This part records a search among 8 crystals that contain bromine for a band gap of 4.536 eV, within 0.100 eV. Each candidate was calculated on its own with PBE0 in Quantum ESPRESSO 7.5. The structures used here had already been relaxed with r2SCAN.

The mean atomic mass of each candidate was already known. I list it below.

```
candidate                   mean atomic mass (u)
RbCdBr3 (P6_3/mmc)                            88
RbCdBr3 (P6_3mc)                              88
Cs3YBr6 (Fm-3m)                               97
RbCdBr3 (cubic perovskite)                    88
CsRbCd2Br6 (Fm-3m)                            92
CsCdBr3 (cubic perovskite)                    97
K2BrClO6 (R3m)                                29
KBrO3 (R3m)                                   33
```

For crystals that contain bromine, the earlier data suggest a pattern: the mean atomic mass and the band gap mostly move in opposite directions. So when I needed a smaller band gap, I looked at candidates with a higher mean atomic mass.

The first candidate was CsRbCd2Br6. Its band gap came out as 2.295 eV. The result was below the target, so the next run was K2BrClO6, with its lower mean atomic mass of 29 u. It gave 6.644 eV. The value lies above the target, so I went on to RbCdBr3 (P6_3/mmc), whose mean atomic mass is higher (88 u). It gave 4.489 eV. Since this result is within the tolerance, I stopped here. This is the crystal the search was for.